Matching a wanted bulk modulus within a set of crystals of space group P4/nmm

This brief records a search among 11 crystals of space group P4/nmm for a bulk modulus of 59.59 GPa (tolerance 7.00 GPa). Each candidate is calculated in turn with MACE at the MACE-MPA-0 level. Previous calculations give the following mean nearest-neighbour distances for the candidates.

```
candidate,mean nearest-neighbour distance (Å)
TiVAs,2.5849
ZrSiSe,2.7082
CrMoN,2.0161
NiPd,2.5379
BaSrTiRuO6,2.1516
CoRh,2.5391
ZrSiS,2.6182
LaAgBiSb,3.1033
TiNiSi,2.4328
ZrSiO,2.2878
NiRu2,2.5908
```

In earlier results for crystals of space group P4/nmm, the mean nearest-neighbour distance and the bulk modulus mostly move in opposite directions, so that a larger mean nearest-neighbour distance tends to accompany a lower bulk modulus. This informs the choice of candidate. The first candidate is CrMoN, with a bulk modulus of 270.63 GPa. The result is too high, so a crystal with a larger mean nearest-neighbour distance is taken next: LaAgBiSb, with a mean nearest-neighbour distance of 3.1033 Å. It gives 60.39 GPa. Since the value is sufficiently close to the target of 59.59 GPa, this is the crystal that was being looked for. The search required two runs.